Searching crystals of space group P3m1 that contain nitrogen for a wanted band gap

We search 11 crystals of space group P3m1 that contain nitrogen for a band gap of 0.958 eV, within 0.060 eV, using PW91 calculations in Quantum ESPRESSO, one candidate after another. Before these calculations, the structures had been relaxed with another method, PBE.

For every candidate, the mean atomic mass is already available:

```
candidate,mean atomic mass (u)
Y3Sc2InN6,46.29
Al5In2BN8,30.46
AlGaBN3,24.92
Ru2Mo2CN3,56.01
ScInN2,46.95
Nb2Mo2CN3,53.97
MgSnN2,42.76
Ta2Mo2CN3,75.98
Y3Sc2GaN6,42.53
In2PN,68.66
MgSiN2,20.10
```

Earlier results for crystals of space group P3m1 that contain nitrogen show that those with a higher mean atomic mass mostly have a smaller band gap, and this guides the choice.

1. The first candidate is In2PN, with a band gap of 0.000 eV.
2. Since the result is too low, we pick a crystal with a lower mean atomic mass, namely Nb2Mo2CN3 (53.97 u), and get 0.000 eV.
3. With the value below the target, Y3Sc2GaN6 is chosen for its lower mean atomic mass of 42.53 u. It yields 0.393 eV.
4. From a linear estimate based on the last two results, the target lies near a mean atomic mass of 26.08 u. We take AlGaBN3 (24.92 u) and get 3.207 eV.
5. The result is too high, so the search moves to a higher mean atomic mass. For Al5In2BN8, with 30.46 u, the value is 0.924 eV.

Since the result lies within the tolerance, the search is over and this crystal is the one sought.